Which of 10 crystals of space group P4/mmm that contain palladium has an elastic constant C13 of 198.52 GPa, within 7.00 GPa? To find out, we calculate the elastic constant C13 of one candidate after another with PBEsol in VASP. For each candidate, the formation energy is already known from previous calculations. The values are:

| candidate | formation energy (eV/atom) |
|---|---|
| K2PdF4 | -2.1734 |
| PdMoSi2 | -0.3582 |
| InAuPd2 | -0.4533 |
| LiPd2Bi | -0.3081 |
| AuPdSn4 | -0.2884 |
| FePdPt2 | -0.1514 |
| Co5Pd | 0.0572 |
| K2PdCl4 | -1.4188 |
| Mg2ZnPd | -0.4150 |
| CoPdSi4 | -0.4601 |

In earlier results for crystals of space group P4/mmm that contain palladium, crystals with a higher formation energy were mostly found to have a higher elastic constant C13. This is taken into account when selecting the next candidate.

A first calculation, for PdMoSi2, yields 139.00 GPa.

That is below the target, so we choose Co5Pd, whose formation energy of 0.0572 eV/atom is higher. It gives 196.93 GPa.

This crystal is the one sought, and the search ends with two runs in total.